Selecting from films with (11-20) faces by work function

Which of these 11 films with (11-20) faces has a work function of 4.36 eV, within 0.05 eV? We calculate the work function with LDA in CP2K, one candidate at a time.

Before starting, it helps to look at what is already known. The mean nearest-neighbour distance of each candidate has been calculated before and is given below.

```
candidate	crystal structure	film	mean nearest-neighbour distance (Å)
Al2CS(11-20)	R3m	5.2 Å	1.968
LaHg2(11-20)	P6/mmm	12.5 Å	3.011
La3Ga4Hg2(11-20)	–	8 Å, Ga at the surface	2.970
La2Ni2I(11-20)	P-6m2	8.1 Å	2.690
Zr(11-20)	hcp	11.1 Å	3.003
TiNiSi4(11-20)	R-3m	9.1 Å	2.304
In2TlHg(11-20)	–	7 Å, Tl at the surface	3.006
LaAl2Ge2(11-20)	P-3m1	6.4 Å	2.608
NiTe2(11-20)	CdI2 type	9.6 Å	2.467
ScSe(11-20)	NiAs type	3.7 Å	2.591
Al3CoCu(11-20)	P3m1	6.1 Å	2.377
```

Earlier results for films with (11-20) faces show that those with a larger mean nearest-neighbour distance mostly have a smaller work function. We use this to guide the choice.

The first candidate is LaHg2(11-20), and its work function comes out as 4.19 eV. The result is below the target, so the next candidate should have a smaller mean nearest-neighbour distance. We take La3Ga4Hg2(11-20), whose mean nearest-neighbour distance is 2.970 Å, and get 4.03 eV. Here the rule of thumb fails: La3Ga4Hg2(11-20) takes us further from the target. The mean nearest-neighbour distance alone does not decide the result, but we continue. Since we are below the target, we move to a smaller mean nearest-neighbour distance. The candidate is La2Ni2I(11-20) (2.690 Å), and it gives 3.26 eV. With La2Ni2I(11-20), the result moved away from the target although the mean nearest-neighbour distance pointed the other way. We take this into account and go on. We fell short, so next comes Al2CS(11-20), whose mean nearest-neighbour distance of 1.968 Å is smaller. Its result is 4.37 eV. That is within the tolerance, so this crystal is the one we wanted.